**Setting the volume per atom of NiSi2 (fluorite) by varying the pressure**

We search for the pressure at which the volume per atom of NiSi2 (fluorite) equals 13.14 Å³ within 0.04 Å³, using SevenNet-0 in SevenNet 0.13.0. Runs can only be done at 0, 3, 6 and 9 GPa. Nothing in between is available.

Starting at 9 GPa, the calculation returns 12.67 Å³. We know that pressure lowers the volume per atom. With the value so far too low, the next setting to try is 6 GPa. It gives 12.89 Å³.

A straight line through the two latest runs crosses the target at about 2.6 GPa. The run at 3 GPa, nearest to this, gives 13.13 Å³. That is close enough to the target of 13.14 Å³, so the search stops here after three runs.